This search sought the biaxial strain in the (001) plane giving B4SbAs3 (Cm) a band gap of 1.059 eV, within 0.020 eV. All runs used HSE06@PBE with GPAW 26.7.0. Before these calculations, the structures were relaxed with PBEsol. Runs were possible only at -3, -2, -1 and 0 %.

The first run, at 0 %, gave 1.468 eV. Since the opening run sat at the edge of the available settings and came out too high, only one direction was left to search. -2 % followed and returned 1.208 eV.

A linear estimate from the last two runs put the target near -3.1 %. The run at -3 %, the closest setting available, gave 1.055 eV. This was close enough to 1.059 eV to end the search. In total it took three runs.